The aim is a volume per atom of 14.34 Å³ (tolerance 0.01 Å³) for MnH4Br2O2 (C2/m), to be reached by adjusting the strain along [010] under uniaxial stress. All runs are carried out with VASP at the PBEsol level. No settings other than 0, +1, +2 and +3 % are available for runs.

The first run, at 0 %, gives 14.30 Å³. So far the value is too low. It is known that stretching a crystal usually gives it more volume, and the search is therefore moved to +1 %, where 14.34 Å³ results. The tolerance is met, and no further runs are needed. In all, two runs were made.